This search fixes the thickness of a film with (110) faces for which ZnTe (zinc blende) reaches an ionisation energy of 5.455 eV, give or take 0.010 eV. Calculations: r2SCAN, GPAW 26.7.0. The only settings we can calculate are 4.3, 8.6, 12.8 and 17.1 Å.

The run at 4.3 Å gives 5.622 eV. Since the first run already uses an extreme setting and its value is too high, the search can only move one way. 12.8 Å is next and gives 5.418 eV. The target lies between the results at 4.3 Å and 12.8 Å, so we run next at 8.6 Å, between them. It gives 5.456 eV. That lies close enough to 5.455 eV, and the search ends after three runs.

Below, every run from this note appears in the order of execution.

```json
[
  {"thickness (Å)": 4.3, "ionisation energy (eV)": 5.622},
  {"thickness (Å)": 12.8, "ionisation energy (eV)": 5.418},
  {"thickness (Å)": 8.6, "ionisation energy (eV)": 5.456}
]
```